The target is a volume per atom of 12.17 Å³ for GaCuO2 (R3m), with an accepted deviation of 0.03 Å³. The required pressure is found from a series of PBE calculations in VASP. No setting other than 0, 1.5, 3 and 6 GPa can be used in a run.

The first run is made at 6 GPa and gives 11.88 Å³. The value obtained so far is too low. Since pressure lowers the volume per atom, the next run is made with 3 GPa, which gives 12.18 Å³. This is within the tolerance around the target of 12.17 Å³, and the search is ended after two runs. If the results are interpolated, a value of exactly 12.17 Å³ corresponds to a setting of about 3.10 GPa.